At which biaxial strain in the (001) plane does Al2RhIr (P4/mmm) have a volume per atom of 13.415 Å³, within 0.020 Å³? Calculations with revTPSS in VASP provide the answer. We cannot choose the setting freely, because runs are possible only at -1, 0, +1 and +2 %.

The search begins at -1 %, where the value is 13.150 Å³. As stretching a crystal usually gives it more volume, and the present value is too low, the search moves towards 0 %. With this setting we obtain 13.270 Å³. A straight line through the last two runs reaches the target at about +1.2 %. The nearest setting available is +1 %, which gives 13.425 Å³. With this value inside the tolerance, the search is complete after three runs.